For BaSr2Sn3O9 (P4/mmm), we look for the biaxial strain in the (001) plane that brings the mean nearest-neighbour distance to 2.2133 Å, allowing a tolerance of 0.0020 Å. Each run is a calculation with rigid-ion Morse in LAMMPS. The calculations are limited to a fixed set of settings, namely -3, -1.5, 0, +1.5 and +3 %, and no values in between are available.

Starting at +3 %, we find 2.2243 Å. The value so far is too high. Since stretching a crystal usually moves its atoms apart, the next setting should lie on the side this indicates, and so we take 0 %, which gives 2.2078 Å. A straight line through the last two runs reaches the target at about +1.0 %. The nearest available setting is +1.5 %, and it gives 2.2166 Å. Here the search ends without a match. The settings 0 % and +1.5 % are neighbours, and the target of 2.2133 Å falls between their results, but neither result lies within the tolerance. The closer of the two is +1.5 %, at 2.2166 Å. A straight line between the two results would reach the target at about +0.9 %.